Target: a maximum zone-centre phonon frequency without LO shift of 925.06 cm⁻¹ ± 20.00 cm⁻¹, sought among 10 crystals of space group P-4m2. Each candidate is a separate PBE+D3(BJ) calculation in CP2K 2026.2.

The table below lists the bulk modulus of each candidate, taken from earlier calculations.

| candidate | bulk modulus (GPa) |
|---|---|
| SiGeSn2 | 50 |
| B2PN | 226 |
| In2AsP | 53 |
| GeSn4C3 | 93 |
| In2SbAs | 47 |
| AlInP2 | 76 |
| CdHgTeS | 48 |
| GaAlN2 | 188 |
| Al4As3P | 76 |
| Hg6SeS5 | 55 |

Earlier work on crystals of space group P-4m2 suggests that their bulk moduli and maximum zone-centre phonon frequencies without LO shift mostly rise together, a higher bulk modulus going with a higher maximum zone-centre phonon frequency without LO shift. That guided the selection here. The search begins with CdHgTeS, whose maximum zone-centre phonon frequency without LO shift comes out at 245.50 cm⁻¹. To bring the value up, a candidate with a higher bulk modulus is needed. B2PN, whose bulk modulus is 226 GPa, gives 925.53 cm⁻¹. This crystal is therefore the one sought, and the search ends here.